# Density of Al3GaO6 (Cm) versus biaxial strain in the (010) plane: search for a target value

Target: a density of 4.14 g/cm³ for Al3GaO6 (Cm), within 0.02 g/cm³. The biaxial strain in the (010) plane is varied, and each run is calculated with PET-OMAD-S in UPET. Runs can be made at 0, +1.5, +3 and +4.5 % and at no other settings.

At +1.5 %, the first run yields 4.10 g/cm³.

The result so far is too low. The search continues on the side indicated by the fact that stretching a crystal usually lowers its density, with 0 % giving 4.20 g/cm³.

No available setting reaches the target of 4.14 g/cm³ within tolerance. The results for the neighbouring settings 0 % and +1.5 % bracket it, but neither is close enough. The closest is +1.5 %, with 4.10 g/cm³, and a straight line between the two results reaches the target at about +0.9 %.